### Screening crystals of four elements by band gap

Among 13 crystals of four elements I want to find one with a band gap of 2.76 eV, within 0.10 eV. The band gap is computed with PBEsol+D3(BJ) in GPAW 26.7.0 for one candidate after another. These values rest on structures that had already been relaxed, using PBEsol rather than the present method. For every candidate the mean atomic mass is known in advance, as the following table shows.

```
candidate    structure  mean atomic mass (u)
KAlSiO4           P6_3                 22.59
GaInSbAs            Pm                 95.31
AlGa2In2As5       Imm2                 77.07
Al3GaB2As6        P31m                 51.82
GaAgHg2Te4         I-4                136.15
AlGa2In2P5          Cm                 55.09
In4AgAuSn4          C2                123.90
Hg5TeSe2S2        Imm2                135.26
Zn2AlGa3O8        R-3m                 35.35
HgPbSeS            R3m                129.71
SiGeSnSe6           P2                 77.03
AlInHgTe4          I-4                121.83
AlGaCdS4           I-4                 48.19
```

Earlier results for crystals of four elements show that those with a higher mean atomic mass mostly have a smaller band gap. I use this to guide my choice.

For AlGaCdS4, the first candidate, I find 2.43 eV. The value falls short, so I look for a lower mean atomic mass and pick Zn2AlGa3O8, at 35.35 u. Its result is 2.82 eV. That is within the tolerance, so this is the crystal I was looking for.